Dependence of the Fermi velocity of Y2C (R-3m) on biaxial strain in the (0001) plane

The question is which biaxial strain in the (0001) plane brings the Fermi velocity of Y2C (R-3m) to 2.32 ×10⁵ m/s, within 0.01 ×10⁵ m/s. It is answered by PBEsol calculations carried out with the unnamed code. Runs are available at -3, -2, -1 and 0 % and at no intermediate or further settings.

The first run, at 0 %, gives 2.23 ×10⁵ m/s.

With the first run at the edge of the range giving too low a value, the search could only move in one direction. −1 % was therefore used next and gave 2.32 ×10⁵ m/s.

Since this is close enough to 2.32 ×10⁵ m/s, the search is complete.